### The minimum direct gap of crystals of space group P-6m2: a search for a given value

Among 12 crystals of space group P-6m2, a crystal with a minimum direct gap of 1.466 eV within 0.040 eV is sought. The candidates are calculated one after another with r2SCAN+rVV10 in VASP. Values of the formation energy are available from earlier calculations for all candidates and are collected in the table below.

| candidate | formation energy (eV/atom) |
|---|---|
| BP | -0.0800 |
| W3MoTe8 | -0.1357 |
| WMoSe2S2 | -0.8203 |
| GaBAs2 | 0.5661 |
| ZnSnSe2 | -0.4359 |
| W3MoS8 | -0.9976 |
| WMoO4 | -2.0915 |
| W3MoO8 | -2.0865 |
| AlB3N4 | -0.7614 |
| MoTeSe | -0.4947 |
| B3PN2 | -0.1602 |
| W3MoSe8 | -0.6428 |

Earlier results for crystals of space group P-6m2 show that those with a higher formation energy mostly have a smaller minimum direct gap. This trend was used to guide the choice of candidates.

1. A value of 1.365 eV is found for the first candidate, W3MoO8.
2. The result lies below the target. Accordingly, WMoO4, whose formation energy of -2.0915 eV/atom is lower, is calculated next and gives 1.448 eV.

The target of 1.466 eV is reached within the tolerance, and the search was completed after two runs with this crystal.